**The biaxial strain in the (001) plane needed for a target mean nearest-neighbour distance in TiNbRu2 (P4/mmm)**

The question for this entry: at which biaxial strain in the (001) plane does the mean nearest-neighbour distance of TiNbRu2 (P4/mmm) reach 2.713 Å, within 0.001 Å? We answer it with MACE-MPA-0 calculations in MACE 0.3.16. The setup allows runs at -1, 0, +1 and +2 % and at nothing in between.

Our first setting is 0 %. It gives 2.709 Å. The current result is too low. It helps to recall that stretching a crystal usually moves its atoms apart. Following that, we moved to +2 %, with a result of 2.721 Å. Drawing a straight line through the last two points puts the target near +0.7 %. So we go to +1 %, which gives 2.713 Å. The result lies within the tolerance, and we stop the search at this point.